At what biaxial strain in the (001) plane does the maximum atomic spin moment of Mn3FeNi4 (P4/mmm) reach 3.42 μB, within 0.01 μB? Calculations with PBEsol in SIESTA 5.4.2 answer this question. The available runs are limited to -2, -1, 0, +1 and +2 %.

Starting at +2 %, we obtain 3.52 μB. The opening run sat at one end of the range of settings. Its value is too high. This leaves only the settings on one side. The search continues with +1 %, which yields 3.51 μB. The direction was right, but the step was too short. At 0 %, further along, the value is 3.49 μB. The last step went the right way but not far enough. The next run, further on at -1 %, gives 3.46 μB. A straight line through the last two runs reaches the target at about -2.3 %. The nearest available setting is -2 %, and it gives 3.42 μB. This value is close enough to the target of 3.42 μB. No further run is needed.